Among 14 single layers, which one has an electron affinity of 2.0 eV, within 0.1 eV? To answer this, we calculate the electron affinity with PBEsol in VASP, one candidate after another. We begin with known results. Earlier calculations provide the band gap of each candidate, as listed below.

```
candidate      band gap (eV)
MgCdI4                 2.285
Zn3CdBr8               3.447
MgMnBr4                1.600
PbSO3                  3.756
VPC2                   0.314
AlClO                  5.920
TaSeSI2                1.337
Pb2BrN                 0.965
CsF                    4.456
ZnSnI2Br4              1.567
Sc2SnTe4               0.452
Hf3SnSe7S              0.153
PbPSe3                 1.467
In2Sb6Te5Se6S          0.470
```

Earlier results for single layers show a pattern. Those with a larger band gap mostly have a smaller electron affinity. This guides the choice of candidates.

The starting candidate is PbPSe3. The value obtained is 4.1 eV. This is too high. The next candidate should have a larger band gap. We take Zn3CdBr8, with a band gap of 3.447 eV. It gives 3.5 eV. The value is too high. A larger band gap is called for, so CsF comes next (4.456 eV). The result is 0.7 eV. A straight line through the two latest results suggests a band gap of about 3.988 eV. Since PbSO3 lies nearest, at 3.756 eV, it is calculated next. The value is 2.0 eV. The search is complete after four runs. This is the crystal sought.